**Biaxial strain in the (001) plane needed to reach a target volume per atom in SnO2 (rutile)**

Using PBEsol in VASP 6.6.1, we determine at which biaxial strain in the (001) plane the volume per atom of SnO2 (rutile) comes to 12.368 Å³, within 0.020 Å³. For this question, results exist at -1, 0, +1 and +2 % only.

At 0 %, the starting point, the result is 12.213 Å³. Because stretching a crystal usually gives it more volume, a result that is too low tells us which side to search on. The next run uses +1 % and gives 12.374 Å³. This is within the tolerance, so the search ends here.